Pressure as a means to set the mean nearest-neighbour distance of BaF2 (fluorite)

At which pressure does the mean nearest-neighbour distance of BaF2 (fluorite) reach 2.5841 Å, within 0.0050 Å? We answer this with PBEsol+D3(BJ) calculations in VASP 6.6.1. Calculations are available only at 0, 2.5, 5, 7.5 and 10 GPa.

Starting at 0 GPa gives 2.6369 Å.

The result so far is too high. Given that pressure usually brings the atoms closer together, 5 GPa is run next and yields 2.5808 Å. This is within tolerance, and the search ends.